Crystals of space group Cm that contain nitrogen: selection by band gap

Among 8 crystals of space group Cm that contain nitrogen, a crystal is sought whose band gap equals 3.45 eV, within 0.09 eV. Each candidate is calculated in turn with PBEsol in ABINIT. The calculations start from structures previously relaxed with PBE.

For all candidates, the mean atomic mass is known already, as listed here.

```json
[
  {"candidate": "ScInN2", "mean atomic mass (u)": 46.95},
  {"candidate": "ScAl3N4", "mean atomic mass (u)": 22.74},
  {"candidate": "ZnIn4SnN6", "mean atomic mass (u)": 60.62},
  {"candidate": "GaInN2", "mean atomic mass (u)": 53.14},
  {"candidate": "Ga3AlN4", "mean atomic mass (u)": 36.52},
  {"candidate": "InAlN2", "mean atomic mass (u)": 42.45},
  {"candidate": "AlGaIn2N4", "mean atomic mass (u)": 47.80},
  {"candidate": "ZnIn4GeN6", "mean atomic mass (u)": 56.78}
]
```

For crystals of space group Cm that contain nitrogen, earlier results indicate that the band gap is mostly smaller where the mean atomic mass is higher. This trend guides the choice.

1. For the first candidate, ScInN2, the band gap comes out as 1.39 eV.
2. Too low a result leads to ScAl3N4, a candidate with a lower mean atomic mass (22.74 u). The calculation gives 3.50 eV.

This crystal is therefore the one sought, and the search ends.